# A search among crystals of space group Pmc2_1 for a given density

We want to find, among 9 crystals of space group Pmc2_1, one whose density is 12.65 g/cm³ to within 0.10 g/cm³. Each candidate is calculated in turn with PBE in VASP 6.6.1.

The following table lists the mean atomic mass of all candidates, which is already available.

```json
[
  {"candidate": "PtGe", "mean atomic mass (u)": 133.86},
  {"candidate": "BaTe", "mean atomic mass (u)": 132.47},
  {"candidate": "Y3SiC", "mean atomic mass (u)": 61.36},
  {"candidate": "CdZnS2", "mean atomic mass (u)": 60.48},
  {"candidate": "ZnSnN2", "mean atomic mass (u)": 53.03},
  {"candidate": "GaAlN2", "mean atomic mass (u)": 31.18},
  {"candidate": "ZnCdSe2", "mean atomic mass (u)": 83.93},
  {"candidate": "NaBeF3", "mean atomic mass (u)": 17.80},
  {"candidate": "CsGe2S2", "mean atomic mass (u)": 68.46}
]
```

To pick candidates, we rely on what earlier results for crystals of space group Pmc2_1 show: those with a higher mean atomic mass mostly also have a higher density.

Starting with GaAlN2, the density is 4.63 g/cm³. Below target. A candidate with a higher mean atomic mass is taken: PtGe, mean atomic mass = 133.86 u, giving 12.64 g/cm³. This crystal therefore fulfils the search, which ends after two runs.